The goal here is to find the biaxial strain in the (0001) plane at which BaSb2O6 (P-31m) has a band gap of 2.42 eV, within 0.03 eV. We answer this with PBE, using the unnamed plane-wave code. Calculations are available at -1.2, 0, +1.2 and +2.4 % and at no other settings.

The first run, at 0 %, gives 2.89 eV.

That is too high. To find out which way to move, a second run at -1.2 % is needed. It gives 3.09 eV.

From the last two runs, a linear estimate gives about +2.8 %. The run at +2.4 %, the nearest setting available, yields 2.41 eV.

With this result close enough to 2.42 eV, the search ends after three runs.

The following table shows each of the runs described above, in chronological order.

```
strain (%),band gap (eV)
0,2.89
-1.2,3.09
2.4,2.41
```